At what biaxial strain in the (001) plane does the in-plane stress of RuGe (P2_13) reach 4.18 GPa, within 0.40 GPa? This is determined by calculations with MACE-MPA-0+D3(BJ) in MACE 0.3.16. The runs are restricted to the settings -1.5, -0.75, +0.75 and +1.5 %. Intermediate values cannot be computed.

The first run, at +0.75 %, gives 2.02 GPa.

The value obtained is too low. Physically, more stretching needs more tensile stress. The search accordingly proceeds to +1.5 %, with a result of 3.91 GPa. This is within the tolerance, and the search ends here.